The formation energy of crystals of four elements compared with a target value

We look for a crystal with a formation energy of −0.663 eV/atom, allowing 0.060 eV/atom, among 11 crystals of four elements. One candidate at a time is calculated with PBEsol in Quantum ESPRESSO.

For each candidate, the mean nearest-neighbour distance is already known from previous calculations:

```
candidate   structure  mean nearest-neighbour distance (Å)
AgPtRhBi        F-43m                                 2.83
Ga3InCd2O8       R-3m                                 2.04
ZrTiNb2Si8       C222                                 2.55
NaPTeSe           R3m                                 2.74
Sr2ZrHfO6        Pmna                                 2.16
ZrHfCN           C2/m                                 2.28
NaLiTa2Se6        R32                                 2.55
Mg2MoBrN2       P-6m2                                 2.21
BaSrCdP2       Cmc2_1                                 2.82
AlCdHgPd           Pm                                 2.64
Cs2NbSbO6      P4/mmm                                 2.21
```

For crystals of four elements, previous results suggest a simple guide: where the mean nearest-neighbour distance is larger, the formation energy is mostly higher as well. The candidates are picked with this in mind. The first calculation, for Ga3InCd2O8, gives a formation energy of −1.662 eV/atom. That is too low, so the next candidate has a larger mean nearest-neighbour distance: ZrHfCN, with 2.28 Å. It gives −1.523 eV/atom. The result falls short, and the next choice is ZrTiNb2Si8, whose mean nearest-neighbour distance of 2.55 Å is larger. It yields −0.658 eV/atom. This is close enough to −0.663 eV/atom, so this crystal is the answer to the search.